The pressure at which RbKCd2O3 (R-3m) reaches a desired volume per atom

We look for the pressure that brings the volume per atom of RbKCd2O3 (R-3m) to 25.389 Å³, within 0.300 Å³, using PBE calculations in CP2K 2026.2. We can compute the crystal only at 0, 1, 2 and 3 GPa.

The search opens at 0 GPa with a result of 30.105 Å³. The current value is too high. It is known that pressure lowers the volume per atom, so the search shifts to 1 GPa and finds 27.167 Å³. A linear estimate from the last two results points to about 1.6 GPa. We run the closest setting, 2 GPa, and get 25.319 Å³. That is within the tolerance, so the search stops here.